The question is which of 14 crystals that contain ruthenium reaches a density of 11.833 g/cm³, with a tolerance of 0.200 g/cm³. Candidates are calculated individually with PET-OMat-S in UPET 0.3.1.

The candidates and their known mean atomic mass are as follows.

| candidate | mean atomic mass (u) |
|---|---|
| TiNbAl3NiRu4 (Amm2) | 68.5 |
| FeRu5Sn6 (C2/m) | 106.1 |
| CoRu3 (R-3m) | 90.5 |
| TaRuN2 (P-3m1) | 77.5 |
| NiIrRuSi6 (Imm2) | 57.8 |
| AgRu3 (I4/mmm) | 102.8 |
| TaNbPtRu5 (Pmm2) | 121.8 |
| Al3CoRu2 (Pmmm) | 57.0 |
| TiRuBi2O6 (Pmm2) | 66.3 |
| RuBiO3 (P4mm) | 71.6 |
| TaAlRu2 (Heusler) | 102.5 |
| Ni4Pt3RuSi8 (Pm) | 71.6 |
| Ni2Ru (Amm2) | 72.8 |
| CoPdRuSi6 (P3m1) | 48.3 |

In earlier results for crystals that contain ruthenium, the mean atomic mass and the density mostly rise together: a higher mean atomic mass comes with a higher density. This is used to select candidates.

TaAlRu2 is calculated first and gives 11.519 g/cm³. To bring the value up, AgRu3 is calculated next, with a higher mean atomic mass of 102.8 u. It yields 11.714 g/cm³. The value falls inside the tolerance. This is the crystal the search was for.